## Which strain along [11-20] under uniaxial stress gives SiSn (P-3m1) the required mean nearest-neighbour distance

r2SCAN calculations in VASP 6.6.1 locate the strain along [11-20] under uniaxial stress that gives SiSn (P-3m1) a mean nearest-neighbour distance of 2.5298 Å, within 0.0007 Å. The available runs cover -2, -1, 0, +1 and +2 % and no settings in between.

A first calculation at 0 % returns 2.5365 Å. The current result is too high, and stretching a crystal usually moves its atoms apart. The search therefore tries -2 % next and obtains 2.5230 Å. A straight line through the last two runs reaches the target at about -1.0 %. The nearest available setting is -1 %, which gives 2.5296 Å. This lies within the tolerance around the target of 2.5298 Å, so the search stops after three runs.